The goal is a mean nearest-neighbour distance of 2.4364 Å for CuBr (zinc blende), with a tolerance of 0.0010 Å. We vary the pressure and calculate each case with r2SCAN in GPAW 26.7.0. The available settings are limited to 0, 0.5, 1, 1.5 and 2 GPa. Other settings cannot be computed.

The search begins at 0 GPa, and this run gives 2.4591 Å. Here the result is too high. Since pressure usually brings the atoms closer together, we can tell where to look rather than guess. The next run uses 0.5 GPa, and it yields 2.4510 Å.

Drawing a straight line through the last two results, we expect the target near 1.40 GPa. We run at 1.5 GPa, the closest setting available, and obtain 2.4363 Å. This is within the tolerance of the target, so the search ends after three runs.